Searching films that contain nitrogen for a given minimum direct gap

Among 13 films that contain nitrogen, one with a minimum direct gap of 2.708 eV is sought, within 0.100 eV. The minimum direct gap comes from r2SCAN runs in VASP, one candidate after the other.

From earlier calculations, the mean nearest-neighbour distance is known for every candidate:

```
candidate,crystal structure,film,mean nearest-neighbour distance (Å)
NaCNO(11-20),R3m,8.6 Å,1.487
Na3PN2O6(010),Imm2,15.7 Å,1.603
ScInN2(010),Pmc2_1,6.1 Å,2.053
GaAlN2(11-20),P3m1,7.9 Å,1.860
Sc3InN4(100),I4/mmm,6.8 Å,2.221
BN(110),zinc blende,11.5 Å,1.529
Al3AsPN(010),Imm2,7.4 Å,2.113
SiN2(110),Pa-3,6.3 Å,1.595
KNO3(11-20),R3m,8.3 Å,1.556
In3AsPN(010),Cm,8.1 Å,2.275
Al3InN4(010),Cm,6.4 Å,1.856
Ti2N2O(010),Cc,10.2 Å,1.882
GaInAsN(11-20),P3m1,3.8 Å,2.031
```

The choice is guided by earlier results for films that contain nitrogen: where the mean nearest-neighbour distance is larger, the minimum direct gap is mostly smaller.

The search starts with Sc3InN4(100), which gives 1.655 eV.

Below the target. ScInN2(010) has a smaller mean nearest-neighbour distance, 2.053 Å, and gives 1.948 eV.

By a straight line through the two latest results, the target lies near a mean nearest-neighbour distance of 1.617 Å. Na3PN2O6(010), at 1.603 Å, is nearest and gives 2.735 eV.

That matches 2.708 eV within the tolerance. The search stops after three runs.